# Finding the share of Pd replaced by Au that gives SrPd2Ge2 (I4/mmm) a chosen density of states near the Fermi level

Goal: a density of states near the Fermi level of 0.507 states/eV per atom for SrPd2Ge2 (I4/mmm), within 0.009 states/eV per atom, by choosing the share of Pd replaced by Au. Method: r2SCAN, run in VASP 6.6.1. Only the settings 0, 25, 50, 75 and 100 % are open to us.

The search starts at 50 %, which gives 0.426 states/eV per atom. We are below the target. To learn the direction, a second run is needed. At 75 % it gives 0.361 states/eV per atom. A linear estimate from the last two runs points to about 19 %. The closest setting we can use is 25 %. The result there is 0.471 states/eV per atom. A straight line through the last two runs reaches the target at about 9 %. The nearest available setting is 0 %. It gives 0.508 states/eV per atom. This meets the target within the tolerance. The search took four runs.